For LiAl (Fd-3m), the strain along [111] under uniaxial stress is sought at which the basal-plane product of resistivity and mean free path equals 27.624 ×10⁻¹⁶ Ω m² within 0.800 ×10⁻¹⁶ Ω m². All runs use PW91 in VASP. Runs exist for -3, -1.5, +1.5 and +3 % only.

At +1.5 %, the starting point, the result is 41.066 ×10⁻¹⁶ Ω m². Too high, and with only one point the trend is unknown. A run at -3 % gives 27.587 ×10⁻¹⁶ Ω m². That result meets the target of 27.624 ×10⁻¹⁶ Ω m² within the tolerance, so no further runs are needed.